At which biaxial strain in the (0001) plane does the density of ScAl2GaO6 (R3) come to 4.728 g/cm³, within 0.007 g/cm³? Calculations with PET-MAD-S 1.6+D3(BJ), performed in UPET, are used to answer this. Only the following settings can be evaluated: -2.25, -1.5, -0.75 and 0 %.

The starting point is 0 %. The result there is 4.635 g/cm³. With the result too low, the next setting is chosen on the side indicated by physics: stretching a crystal usually lowers its density. The run at -0.75 % returns 4.682 g/cm³. Using a linear estimate from the last two runs, the target lies at about -1.48 %. The nearest available setting, -1.5 %, gives 4.730 g/cm³. The result agrees with the target of 4.728 g/cm³ within the tolerance, so no further runs are needed.